Determination of the pressure that yields a target lattice parameter a in Cs2SiF6 (Fm-3m)

This study seeks the pressure that brings the lattice parameter a of Cs2SiF6 (Fm-3m) to 8.7178 Å, within 0.0400 Å, by means of CHGNet 0.3.0 calculations with the chgnet package. In the present work, only the settings 0, 2.5, 5 and 10 GPa were accessible to calculation.

A first calculation is made at 10 GPa, giving 8.1970 Å. The current value is too low. As pressure usually shortens the lattice parameters, the appropriate next setting is 5 GPa, for which the calculation returned 8.4858 Å.

A linear estimate from the last two runs gives about 1.0 GPa. The nearest setting that can be used is 0 GPa, yielding 9.0158 Å. The straight line through the preceding two runs meets the target at roughly 2.8 GPa. At the nearest available setting, 2.5 GPa, the result is 8.6983 Å. This value lies within the tolerance, and the search therefore ends after four runs.